Screening of crystals that contain hafnium for a target formation energy

Among 10 crystals that contain hafnium, one with a formation energy of -0.3843 eV/atom, within 0.0700 eV/atom, was sought. The formation energy was calculated for one candidate at a time with MACE at the MACE-MPA-0 level. The volume per atom of each candidate is known from earlier calculations and is listed below.

```
candidate            volume per atom (Å³)
HfNiPb5 (P4/mmm)                   26.066
HfSn (R-3m)                        22.524
Zr2HfTaNb4W4 (Pmm2)                19.027
BaCaHf2O6 (Imm2)                   14.011
ZrHfN2 (C2/m)                      11.949
ZrHfCN (P2_1/m)                    12.273
HfAu (CsCl type)                   19.733
Hf3Ta5N8 (Amm2)                    10.986
HfTiCN (P4mm)                      11.137
HfTa7C5 (R3m)                      13.236
```

Earlier results for crystals that contain hafnium show that those with a larger volume per atom mostly have a higher formation energy. This is used to guide the choice of candidates.

For HfTiCN, calculated first, the result was -1.3705 eV/atom. The value falls short of the target. Accordingly, BaCaHf2O6, whose volume per atom is larger at 14.011 Å³, was calculated next and yielded -3.5036 eV/atom. For BaCaHf2O6, the deviation from the target increased, in contradiction to the rule of thumb. Factors other than the volume per atom must contribute, and further candidates were considered. Since the last result was too low, a candidate with a larger volume per atom was taken. For HfNiPb5 (26.066 Å³), 0.2534 eV/atom was obtained. Drawing a straight line through the previous two results pointed to a volume per atom of about 24.020 Å³. Among those left, HfSn (22.524 Å³) was closest. Its result was -0.2073 eV/atom. A linear estimate from the last two results placed the target at a volume per atom of about 21.163 Å³. The nearest candidate left was HfAu (19.733 Å³), which gave -0.4174 eV/atom. The target of -0.3843 eV/atom is thus met within the tolerance, and the search is concluded after five runs.